Calculations with PBE in ABINIT, one candidate at a time, are used to find which of 11 crystals of space group R-3 has a formation energy of −1.521 eV/atom, within 0.060 eV/atom.

For each candidate, the volume per atom is available from earlier calculations, as listed here.

```
candidate  volume per atom (Å³)
KSbO3                     16.12
CaMgSi2O6                 11.46
CaMgGe2O6                 12.59
ZnGeO3                    10.25
MgSiO3                     9.04
Li6WO6                     9.99
KBiO3                     18.02
LiBiO3                    13.13
CaMgC2O6                  11.01
Li6TeO6                   10.24
Cs2SnH6O6                 13.68
```

We can be guided by a trend seen before in crystals of space group R-3: those with a larger volume per atom mostly have a higher formation energy. Starting with CaMgSi2O6, we find a formation energy of −2.735 eV/atom. The value falls short, which points to a crystal with a larger volume per atom. For KBiO3 (volume per atom 18.02 Å³) the calculation yields −1.116 eV/atom. A straight line through the last two results puts the target at a volume per atom of about 16.38 Å³. Of the remaining crystals, KSbO3 comes nearest (16.12 Å³), and it gives −1.557 eV/atom. This crystal meets the requirement, and we stop here after three runs.